Here the goal is a density of 3.078 g/cm³ for Si2C (P3m1), within 0.006 g/cm³, and the setting to vary is pressure. All runs use PBEsol in GPAW 26.7.0. Settings other than 0, 2, 4 and 6 GPa could not be run, so only those values are covered.

First try: 0 GPa, which gives 2.993 g/cm³. Here the physics helps: pressure raises the density. With the current value too low, the search moves to 4 GPa, giving 3.080 g/cm³. That matches 3.078 g/cm³ within tolerance, so the search is done.